## Selection by formation energy among crystals of four elements

Of 13 crystals of four elements, the one whose formation energy equals -1.8951 eV/atom to within 0.0600 eV/atom is to be identified. Calculations are done singly, with PBE+D3(BJ) using GPAW. As a guide, the mean atomic mass of each candidate is tabulated below.

```json
[
  {"candidate": "BiSbPI (P3m1)", "mean atomic mass (u)": 122.2},
  {"candidate": "ZrGe2SnO8 (Pmm2)", "mean atomic mass (u)": 40.3},
  {"candidate": "CaNiPI (R3m)", "mean atomic mass (u)": 64.2},
  {"candidate": "AuSbPI (P3m1)", "mean atomic mass (u)": 119.2},
  {"candidate": "Zn2Si2Te3Se3 (Cm)", "mean atomic mass (u)": 80.7},
  {"candidate": "VBiP2Br2 (P-6m2)", "mean atomic mass (u)": 80.3},
  {"candidate": "ZrHfNbS6 (Cm)", "mean atomic mass (u)": 61.7},
  {"candidate": "NaBiAsBr (R3m)", "mean atomic mass (u)": 96.7},
  {"candidate": "LuAgH2F2 (R3m)", "mean atomic mass (u)": 53.8},
  {"candidate": "WMoSe2S2 (P3m1)", "mean atomic mass (u)": 83.6},
  {"candidate": "Ag2PS4N (Cm)", "mean atomic mass (u)": 48.6},
  {"candidate": "GaTlTeSe (P-6m2)", "mean atomic mass (u)": 120.2},
  {"candidate": "ReMo2SnS8 (P-6m2)", "mean atomic mass (u)": 62.8}
]
```

For crystals of four elements, previous results indicate that the formation energy is mostly higher when the mean atomic mass is higher. This is used to order the candidates.

The first calculation, for WMoSe2S2, yielded -0.7963 eV/atom. The result exceeds the target. The next candidate is therefore Ag2PS4N, whose mean atomic mass is lower at 48.6 u. Its result was 0.1842 eV/atom. For Ag2PS4N, the result moved in the wrong direction. This shows that the mean atomic mass is not all that matters. The search continues with the remaining candidates. As the value is too high, the search moved to a lower mean atomic mass, choosing ZrGe2SnO8 (40.3 u). The calculation gave -1.9230 eV/atom. This identifies the crystal in question, and no further candidates were examined.